We determine the biaxial strain in the (0001) plane at which TiCoGe (P-62m) has a net spin moment per atom of 0.132 μB. The tolerance is 0.005 μB. Calculations use PBE as implemented in Quantum ESPRESSO. Calculations are available only at -1.5, -0.75, 0, +0.75 and +1.5 %.

The first run, at 0 %, gives 0.078 μB. This value is too low. One run does not show the direction, so we try +1.5 %. It gives 0.130 μB. This agrees with the target within the tolerance, and the search ends.